## How I picked one of the crystals that contain indium for its volume per atom

The question is which of 10 crystals that contain indium has a volume per atom of 14.77 Å³, within 0.70 Å³. I calculated the volume per atom one candidate at a time with PBE in Quantum ESPRESSO. The mean atomic mass is already known for every candidate, as listed below.

```
candidate            mean atomic mass (u)
In5Sn7 (I4mm)                       117.1
In2CO (P-6m2)                        64.4
AlInSb2N4 (P3m1)                     55.2
ZnIn6GeN8 (P3m1)                     58.7
InFeO3 (P6_3/mmc)                    43.7
LiIn2Rh (Heusler)                    84.9
InNi (CsCl type)                     86.8
In3B5C (Amm2)                        45.6
In2Ag2IBr2Cl (P4mm)                  95.9
InCuSe2 (P3m1)                       84.1
```

Among crystals that contain indium, a higher mean atomic mass has mostly gone with a larger volume per atom in earlier results. I relied on that when picking candidates.

1. I began with InNi. Its volume per atom comes out at 15.64 Å³.
2. This is too high, so a crystal with a lower mean atomic mass is next: InCuSe2, with 84.1 u. It gives 25.36 Å³.
3. That result for InCuSe2 goes against the trend, so the mean atomic mass alone doesn't decide it. I continued from this point. With the value too high, the next candidate is ZnIn6GeN8, with a lower mean atomic mass (58.7 u). It yields 14.89 Å³.

That matches 14.77 Å³, so this is the crystal I was after, found in three runs.